**Tuning the volume per atom of InTlSeS (P4/mmm) by biaxial strain in the (100) plane**

The question is at which biaxial strain in the (100) plane the volume per atom of InTlSeS (P4/mmm) reaches 25.178 Å³, within 0.050 Å³. We answer it with PET-MAD-S 1.6 calculations in UPET 0.3.1. Keep in mind that the calculations are available at 0, +1.2, +2.4 and +3.6 % and at no other settings.

Run 1 is at 0 % and yields 24.880 Å³. The current value is too low, and stretching a crystal usually gives it more volume. This points to +1.2 % as the next setting. The run gives 25.172 Å³. This is acceptably close to the target of 25.178 Å³, so the search is complete.